Finding a crystal with a given maximum zone-centre phonon frequency without LO shift among crystals of three elements

The target is a maximum zone-centre phonon frequency without LO shift of 275 cm⁻¹ with a tolerance of 20 cm⁻¹, among 12 crystals of three elements. Calculations use PBE+D3 in SIESTA 5.4.2, one candidate at a time.

The bulk modulus of every candidate is known from earlier calculations and listed below.

```
candidate              bulk modulus (GPa)
CdSnO3 (R32)                          140
Mg4TeSe3 (P-43m)                       46
CaMgGe (half-Heusler)                  40
MgGeN2 (R3m)                          118
Al2PN (R3m)                           113
LiBiO3 (R-3)                           70
MgHgI4 (P-4m2)                         14
CaCdCl4 (C2/m)                         21
MgZnSe2 (R3m)                          57
Mg3AsP (Pmm2)                          53
GaInSe2 (R3m)                          30
LiAuO (I4/mmm)                         80
```

Among crystals of three elements, a higher bulk modulus has mostly gone with a higher maximum zone-centre phonon frequency without LO shift in earlier results, and the search uses this. Mg3AsP is calculated first and gives 370 cm⁻¹. Since the value exceeds the target, we pick GaInSe2, with a lower bulk modulus of 30 GPa. Its result is 268 cm⁻¹. This crystal is the one that was looked for, so the search ends after two runs.